Memo: which of the crystals of space group R-3m that contain cobalt meets the wanted bulk modulus

The question is which of 14 crystals of space group R-3m that contain cobalt has a bulk modulus of 156.41 GPa, within 5.00 GPa. I calculate the bulk modulus with MACE-MPA-0 in MACE 0.3.16, one candidate at a time.

The table below lists the volume per atom of each candidate from earlier calculations.

```
candidate,volume per atom (Å³)
Co4Ag3Pd,14.304
Ta6Co7,13.771
Ti4FeCoIr2,14.311
Mn2AlInCo4,12.623
Al2FeCo4Mo,12.080
TiNbAl3Co3,13.612
Co3PtGeS2,14.172
Co2RhIr,12.978
AlInFe2Co4,12.511
TiAl3Co3Mo,13.189
Al3Co,14.166
Co2Ni2Cu,11.104
FeCo2Ni4,11.119
Zr2Co3Os,14.656
```

Earlier results for crystals of space group R-3m that contain cobalt show that those with a larger volume per atom mostly have a lower bulk modulus. This relation guides the choice among the candidates.

First run: AlInFe2Co4, giving 190.09 GPa. That is too high, so the next candidate should have a larger volume per atom. I chose TiNbAl3Co3, whose volume per atom is 13.612 Å³. It gives 139.98 GPa. A straight line through the last two points gives a target volume per atom of roughly 13.251 Å³. Among those left, TiAl3Co3Mo is closest at 13.189 Å³, and its result is 145.74 GPa. A linear estimate from the last two results points to a volume per atom near 12.405 Å³. The closest remaining crystal is Mn2AlInCo4, at 12.623 Å³, which gives 157.01 GPa. This is the crystal I was looking for, so the search ends here.